### Finding the biaxial strain in the (0001) plane that gives AlN (wurtzite) a target volume per atom

The target here is a volume per atom of 10.9 Å³ for AlN (wurtzite), accepted within 0.1 Å³. Runs at different values of the biaxial strain in the (0001) plane are calculated with PBE in VASP until one meets it. No run can be made at settings other than -0.75, 0, +0.75 and +1.5 %.

At 0 %, the first calculation gives 10.6 Å³. Because stretching a crystal usually gives it more volume, and the value so far is too low, the workflow moves to +0.75 %. This run gives 10.7 Å³.

The change was in the right direction but too small. Moving further, to +1.5 %, gives 10.9 Å³. With this result inside the tolerance, the workflow stops, having used three runs in total.